To find a minimum direct gap of 2.7 eV within 0.1 eV among 12 sheets that contain oxygen, candidates are calculated one at a time with vdW-DF-C09 in SIESTA 5.4.2. Values of mean nearest-neighbour distance for all candidates, taken from earlier calculations, are as follows.

| candidate | form | mean nearest-neighbour distance (Å) |
|---|---|---|
| IO3 | single layer | 1.9338 |
| BrO3 | single layer | 1.7501 |
| YIO | single layer | 2.6027 |
| PtO2 | single layer | 2.0388 |
| SnO | 2 layers | 2.2582 |
| MgSn3O4 | 2 layers | 2.1029 |
| PbO | single layer | 2.3485 |
| MoSnO5 | 2 layers | 1.8863 |
| ZnMoO4 | 2 layers | 1.8474 |
| WMoO6 | single layer | 1.7898 |
| MoO3 | single layer | 1.7784 |
| MgPb3O4 | single layer | 2.1400 |

For sheets that contain oxygen, earlier results indicate that the minimum direct gap is mostly larger where the mean nearest-neighbour distance is larger. This guides the choice.

First, WMoO6 is calculated, giving 1.9 eV. This is too low, so a crystal with a larger mean nearest-neighbour distance follows: PtO2 (2.0388 Å), which gives 2.2 eV. The value falls short of the target, so SnO, with a larger mean nearest-neighbour distance of 2.2582 Å, comes next and gives 2.2 eV. Too low. The next candidate has a larger mean nearest-neighbour distance: PbO, at 2.3485 Å, gives 2.6 eV. This is the crystal sought, and the search ends.